Search over share of As replaced by Sb for a target formation energy of In3As2P (Pmm2)

At which share of As replaced by Sb does the formation energy of In3As2P (Pmm2) reach -0.1913 eV/atom, within 0.0060 eV/atom? PBEsol calculations in the unnamed plane-wave code are used to find out. No settings other than 0, 25, 50, 75 and 100 % can be run.

The search begins at 75 %, with a result of -0.0972 eV/atom. This is too high, and one run does not show which way to go. A second run at 25 % gives -0.1595 eV/atom. The change was in the right direction but too small, so the next run is at 0 %. It gives -0.1936 eV/atom. With the result this close to -0.1913 eV/atom, within the tolerance, no further runs are needed. The search took three runs.